# Finding the biaxial strain in the (001) plane at which GaInP2 (Cm) reaches a target volume per atom

The task is to bring the volume per atom of GaInP2 (Cm) to 23.24 Å³, within 0.03 Å³, by changing the biaxial strain in the (001) plane. Each run is a PET-OMat-S calculation in UPET. We can only run the calculation at -1, -0.5, 0, +0.5 and +1 %. No other settings are available.

The first setting is 0 %. It gives 23.52 Å³.

So far the result is too high. Because stretching a crystal usually gives it more volume, the next setting is -1 %. It gives 23.24 Å³.

The value matches 23.24 Å³ within the tolerance, and no further run is needed.